This report covers a search among 12 crystals that contain silicon for a Debye temperature of 871.2 K within 20.0 K. Each candidate is calculated separately with PBE in VASP.

Earlier calculations give the following values of mean nearest-neighbour distance for the candidates.

```
candidate    structure  mean nearest-neighbour distance (Å)
Hf2SiSnO8         Cmm2                                1.931
ZnAg2SiSe4         I-4                                2.430
ZnSiN2            R-3m                                2.003
Ti4Ni3PtSi4      P-43m                                2.433
Ni2RuSi6        I4/mmm                                2.372
GeSiC2           P-4m2                                1.927
Zr3Si3N8            R3                                1.814
Si3N4           P6_3/m                                1.744
NiSi             P2_13                                2.365
Si7C             I-42m                                2.105
Si5Ge             P3m1                                2.374
ZrSiN2O           P2_1                                1.756
```

Among crystals that contain silicon, a larger mean nearest-neighbour distance has mostly gone with a lower Debye temperature in earlier results, and the search uses this to choose the next candidate.

The search begins with Ti4Ni3PtSi4, for which the result is 495.4 K.

The result is too low. GeSiC2, with a smaller mean nearest-neighbour distance (1.927 Å), follows and gives 876.5 K.

The value agrees with 871.2 K within tolerance, which identifies this crystal as the one being searched for.